Among 15 crystals that contain tantalum, which one has a formation energy of -2.9988 eV/atom, to within 0.1000 eV/atom? Candidates are calculated one after the other with LDA in VASP 6.6.1. Values of the volume per atom from earlier calculations are available for each candidate and are shown in the table below.

```
candidate,volume per atom (Å³)
Ti2TaCo3 (P4/mmm),12.5
La2ScTa (Pmm2),24.4
HfTaC2 (P-3m1),12.0
TaCo (WC type),13.7
TaW14Mo (I-42m),15.7
Sr2TaSnO6 (P4/mmm),13.2
Na3Ta2SbO9 (P-3m1),12.0
Ta5CN4 (R-3m),10.5
Ta2GaMo (Heusler),15.9
Rb2KTaNb2O9 (P3m1),12.7
Ba2TaBiO6 (C2/m),15.2
TiTaN2 (P-6m2),9.7
Zr5TaSi2C4 (P-3m1),14.2
TiTa2Al9 (C2/m),15.3
Ta2Nb4C3N3 (P3m1),10.7
```

Previous calculations on crystals that contain tantalum show a tendency for the formation energy to be higher when the volume per atom is larger. This tendency informs the choice of the next candidate.

1. Starting with Sr2TaSnO6, the result obtained is -2.8861 eV/atom.
2. The target has been exceeded, which calls for a smaller volume per atom. The next candidate is Rb2KTaNb2O9, with 12.7 Å³, and the result is -2.9413 eV/atom.

The value agrees with the target of -2.9988 eV/atom within the tolerance, so this crystal is the one being looked for.